**Finding the right pressure for a target volume per atom in TaWSe2S2 (P3m1)**

For TaWSe2S2 (P3m1), I searched for the pressure that sets its volume per atom to 17.729 Å³, within 0.070 Å³, using LDA in GPAW. I could only run the calculations at 0, 2, 4 and 6 GPa, so the answer has to come from those settings.

My first run, at 0 GPa, gives 18.815 Å³. So far the value was too high. It is well established that pressure lowers the volume per atom, so the next setting to try was 4 GPa, and it gave 17.703 Å³.

That is close enough to the target of 17.729 Å³, so the search ends after two runs. An interpolation between the runs suggests that exactly 17.729 Å³ is reached near 3.91 GPa.